At which strain along [001] under uniaxial stress does the uniaxial stress of AlAs (zinc blende) come to 0.760 GPa, give or take 0.070 GPa? We answer this with PBE+D3(BJ) runs in CP2K. The available settings are limited to -1, -0.5, +0.5 and +1 %, and the answer must be sought among these.

We started at -1 % and got -0.724 GPa. +0.5 % is the next setting to try, since the current value is too low and more stretching needs more tensile stress. It comes out at 0.375 GPa. From a straight line through the two latest results, the target should be near +1.03 %. At +1 %, the closest option, the result is 0.759 GPa. This falls within the tolerance of the target, and the search ends after three runs.